A crystal with a maximum atomic spin moment of 2.79 μB, to within 0.03 μB, is to be found among 8 films with (100) faces that contain phosphorus. Each candidate is calculated in turn with PBE in GPAW. Listed below, for each candidate, is the mean nearest-neighbour distance as obtained in earlier calculations.

```
candidate     crystal structure                    film  mean nearest-neighbour distance (Å)
Mn3AsP2(100)                  –  8 Å, As at the surface                                 2.35
VMnP(100)                P4/nmm                   3.5 Å                                 2.39
Mn3BP2(100)                   –   8 Å, B at the surface                                 2.17
MnP(100)                   Pnma                   7.8 Å                                 2.29
Mn3P2Te(100)                  –  8 Å, Te at the surface                                 2.37
KMnP(100)                P4/nmm                   7.6 Å                                 2.59
CrFeBP(100)              Pmn2_1                   6.8 Å                                 2.12
CaCo2P2(100)             I4/mmm                   5.8 Å                                 2.31
```

A trend known from earlier results for films with (100) faces that contain phosphorus was used: a larger mean nearest-neighbour distance mostly goes with a larger maximum atomic spin moment.

CaCo2P2(100) is calculated first. A maximum atomic spin moment of 0.00 μB is obtained.

With the result too low, VMnP(100) is taken next, as its mean nearest-neighbour distance of 2.39 Å is larger. It gives 3.17 μB.

A straight line through the last two results puts the target at a mean nearest-neighbour distance of about 2.38 Å. Of the remaining candidates, Mn3P2Te(100) comes closest (2.37 Å), and it gives 2.80 μB.

The target 2.79 μB is thereby met, so this crystal was taken as the one looked for.